We look for the biaxial strain in the (0001) plane that brings the density of MoN (P6_3/mmc) to 9.33 g/cm³, with a tolerance of 0.02 g/cm³, using LDA calculations in Quantum ESPRESSO 7.5. The runs are restricted to -1, 0, +1 and +2 %, and no other settings can be used.

A first run at 0 % yields 9.46 g/cm³. The value so far is too high. Since stretching a crystal usually lowers its density, the next setting should be +1 %, which gives 9.33 g/cm³. That is within the tolerance, so the search finishes after two runs.